Calculations with MACE-MPA-0 in MACE 0.3.16 are used to find the biaxial strain in the (11-20) plane that brings the volume per atom of Si2GeC3 (P6_3mc) to 10.876 Å³, within 0.020 Å³. Calculations can be done at -2.4, -1.6, -0.8 and 0 % and at no other setting.

At 0 %, the first run gives 11.136 Å³. It is known that stretching a crystal usually gives it more volume. With the current value too high, the search continues at -0.8 %, which yields 10.999 Å³. A straight line through the two latest results crosses the target near -1.52 %. The closest available setting is -1.6 %, and it yields 10.866 Å³. The result lies close enough to 10.876 Å³, so the search stops after three runs.